Tuning the mean nearest-neighbour distance of Si2Ge4SnPb (I-4) by biaxial strain in the (001) plane

Goal: find the biaxial strain in the (001) plane that brings the mean nearest-neighbour distance of Si2Ge4SnPb (I-4) to 2.4635 Å within 0.0020 Å, using PBEsol calculations in VASP 6.6.1. Only the following settings can be run: -2, -1, 0, +1 and +2 %.

At 0 % the result is 2.4823 Å.
The value so far is too high. Since stretching a crystal usually moves its atoms apart, I moved to -2 %, which gave 2.4645 Å.
That is within tolerance, so I stopped there.